The task is to find the strain along [0001] under uniaxial stress at which MoP (WC type) has a Fermi velocity of 6.48 ×10⁵ m/s. A result within 0.01 ×10⁵ m/s counts. We use r2SCAN in the unnamed code. Runs are possible at -0.8, 0, +0.8 and +1.6 %, and at no other setting.

Our starting point is +1.6 %. There the value is 6.54 ×10⁵ m/s.

We started at the extreme setting. The value was too high. So we can only move in one direction, and +0.8 % comes next. It gives 6.48 ×10⁵ m/s.

This is close enough to the target of 6.48 ×10⁵ m/s. We stop here.